Which of 10 crystals of space group P-43m has a shear modulus of 35.67 GPa, within 3.00 GPa? We answer this by calculating one candidate at a time with PET-OMat-S in UPET.

Previous calculations provide the volume per atom of all candidates, and we summarise them in the table that follows.

```
candidate,volume per atom (Å³)
Na3CaYSe4,31.4
Na3CaYTe4,38.9
Ga3AlN4,11.5
Ti3SiC4,12.6
In3BP4,21.9
Mg4MoN4,12.8
Hg4Te3Se,35.4
Si4GeSn3,26.4
YSc3Pt4Bi4,23.8
MgBe3Te4,25.6
```

Earlier results for crystals of space group P-43m show that those with a larger volume per atom mostly have a lower shear modulus. This guides the choice of the next candidate.

Run 1: Hg4Te3Se, which gives 14.35 GPa.

The value falls short of the target. A candidate with a smaller volume per atom is Si4GeSn3 (26.4 Å³), and its result is 37.56 GPa.

That meets the target of 35.67 GPa, so the search stops with this crystal.